The task is to determine the strain along [0001] under uniaxial stress at which the band gap of GaIn3Se4 (P3m1) reaches 0.246 eV, within 0.007 eV. This is addressed by calculations with PBE+D3(BJ) in VASP. Only the following settings can be evaluated: -1, -0.5, 0, +0.5 and +1 %.

At +1 %, the initial run gives 0.395 eV. The first run used the setting at one end of the available range, and its result was too high. Only settings on one side therefore remain, and the next run uses 0 %. It gives 0.319 eV. From a straight line through the previous two points, the target should be reached at roughly -0.96 %. The next run, at -1 %, gives 0.247 eV. The result is close enough to the target, and the search stops after three runs.